To find where the volume per atom of Co3RuSi8 (C2/m) equals 12.7 Å³ within 0.1 Å³, we vary the pressure and calculate each setting with PBE in VASP. We compute this quantity only at 0, 5, 10 and 20 GPa.

The search begins at 20 GPa, which yields 12.2 Å³. So far the value is too low. The known trend that pressure lowers the volume per atom points toward 10 GPa, and the run there produces 12.7 Å³. The result meets the tolerance, and no further runs are needed.